At which biaxial strain in the (001) plane does the strain normal to the plane of Al3In5AsP7 (Cm) reach -2.0 %, within 0.4 %? We answer this with GFN1-xTB calculations in tblite. The workflow accepts only -3, -1.5, +1.5 and +3 % as settings, so the answer has to come from this list.

Starting at -3 %, we obtain 3.8 %.

So far the result is too high. We know that a crystal that is stretched in a plane usually gets thinner across it, so the next run uses +1.5 % and gives -2.0 %. This meets the target of -2.0 % within the tolerance, which ends the search after two runs.